Biaxial strain in the (111) plane needed for a chosen band gap in SrH2 (fluorite)

At which biaxial strain in the (111) plane does the band gap of SrH2 (fluorite) reach 0.53 eV, within 0.01 eV? We answer this with PBEsol calculations in Quantum ESPRESSO 7.5. The available settings are -2.4, -1.2, 0, +1.2 and +2.4 %. No other settings can be run.

We start at +2.4 %. The result is 0.59 eV. The first run used an end setting and gave a value that was too high. Only settings on one side remain. The next is +1.2 %, which gives 0.56 eV. A straight line through the last two runs reaches the target near 0.0 %. The closest available setting is 0 %, which gives 0.53 eV. The value is close enough. The search ends after three runs.

The runs appear below in the order in which they were done.

| strain (%) | band gap (eV) |
|---|---|
| 2.4 | 0.59 |
| 1.2 | 0.56 |
| 0 | 0.53 |